The aim was to find the biaxial strain in the (10-10) plane at which the volume per atom of NbMoN2 (P-3m1) reached 10.26 Å³, within 0.03 Å³. Calculations with PET-MAD-S 1.6 in UPET were used. Runs were possible only at -2.4, -1.2, 0, +1.2 and +2.4 %.

Run 1 was made at 0 % and gave 10.42 Å³. It is known that stretching a crystal usually gives it more volume. Because the current value was too high, −2.4 % was chosen next. It gave 10.14 Å³. A straight line through the two latest runs gave about −1.4 % for the target, so the next run was at −1.2 %, the closest available. It gave 10.27 Å³. This was within the tolerance, and the search for 10.26 Å³ ended after three runs.